# Crystals that contain sulfur: locating a crystal with a prescribed formation energy

To identify a crystal with a formation energy of -0.43 eV/atom (tolerance 0.05 eV/atom) among 10 crystals that contain sulfur, PBEsol calculations were run in CP2K for one candidate at a time.

Values of the volume per atom from earlier calculations are given for all candidates in the table that follows.

| candidate | structure | volume per atom (Å³) |
|---|---|---|
| Li2CoSnS4 | I-42m | 20.63 |
| Ge3Sn2TeSe2S2 | Cm | 25.29 |
| TiSn3Te3SeS4 | Cm | 26.93 |
| Ti2WSnS8 | C2/m | 20.38 |
| CaTi2S4 | I4_1/amd | 19.05 |
| LaTiSO2 | P4/mmm | 14.89 |
| NbVMo2S8 | P2/m | 16.75 |
| KPH2SO3 | Cm | 14.21 |
| Cd4TeSe2S | P3m1 | 29.24 |
| Mg2GeSnS6 | R3 | 20.48 |

Earlier results for crystals that contain sulfur showed that those with a larger volume per atom mostly had a higher formation energy. This guided the choice of candidates. Starting with CaTi2S4, we obtained -1.59 eV/atom. Since the value fell short of the target, the next candidate had a larger volume per atom. This was TiSn3Te3SeS4 (26.93 Å³), which gave -0.42 eV/atom. This matched the target of -0.43 eV/atom within the tolerance, so this crystal was the one being looked for.